To find the biaxial strain in the (0001) plane that brings the density of Al2SbAs (R3m) to 3.923 g/cm³ (tolerance 0.009 g/cm³), we ran a series of PET-OMat-S calculations in UPET 0.3.1. Only the settings -1.5, -0.75, 0, +0.75 and +1.5 % are accessible in the present set of runs.

We started at +0.75 %, which gives 3.839 g/cm³.

At this stage the result was too low. It is known that stretching a crystal usually lowers its density, so -0.75 % was chosen next, giving 3.926 g/cm³.

The result agrees with the target of 3.923 g/cm³ within the tolerance, so the search stopped here.